The biaxial strain in its plane at which the minimum direct gap of WS2 (single layer) equals 1.660 eV within 0.030 eV is sought. Calculations are carried out with PBEsol in Quantum ESPRESSO. Calculations can be performed only at -2, -1, 0, +1 and +2 %.

The search is started at 0 %, where 1.944 eV is found. The result is too high, and one run does not show which way the setting should be changed. A second run is therefore made at -1 %, giving 2.099 eV. A linear estimate places the target at about +1.8 %. Since +2 % is the nearest setting available, the next run is made there, with a result of 1.672 eV. This result is accepted as within the tolerance, and the search is concluded.